Search among crystals of space group I4mm for a given maximum zone-centre phonon frequency without LO shift

Which of 11 crystals of space group I4mm has a maximum zone-centre phonon frequency without LO shift of 385.6 cm⁻¹, within 20.0 cm⁻¹? This was determined by calculating the maximum zone-centre phonon frequency without LO shift of one candidate at a time in VASP with PBEsol. Values of mean atomic mass are known in advance for all candidates and are shown below.

| candidate | mean atomic mass (u) |
|---|---|
| BaSrTi2O6 | 42 |
| TiAlIr | 89 |
| KNa2CuO2 | 30 |
| SrPtSn3 | 128 |
| BaSrTiO4 | 48 |
| Hg2IF | 137 |
| ZrHf2CN2 | 81 |
| BaTiPbO4 | 65 |
| Ca4BiAs | 74 |
| RbLaTiO4 | 48 |
| BaNi2AsP | 72 |

Previous results on crystals of space group I4mm were used as a guide. For these, a higher mean atomic mass has mostly been accompanied by a lower maximum zone-centre phonon frequency without LO shift. For SrPtSn3, taken as the first candidate, 186.9 cm⁻¹ is obtained. This is too low, so a crystal with a lower mean atomic mass is taken next: TiAlIr, with a mean atomic mass of 89 u. It gives 373.8 cm⁻¹. This crystal is thus the one that was sought, found after two runs.